Search over strain along [11-20] under uniaxial stress for WMo3Se4S4 (P3m1): the density should come to 6.671 g/cm³ within 0.010 g/cm³. Calculations: PET-MAD-S 1.6+D3(BJ), UPET 0.3.1. Runs are limited to -3, -1.5, 0, +1.5 and +3 %.

Run 1 at 0 % yields 6.606 g/cm³.

Current value: too low. It is known that stretching a crystal usually lowers its density. This points to -1.5 % as the next setting, and it gives 6.671 g/cm³.

This is within the tolerance, so the search ends.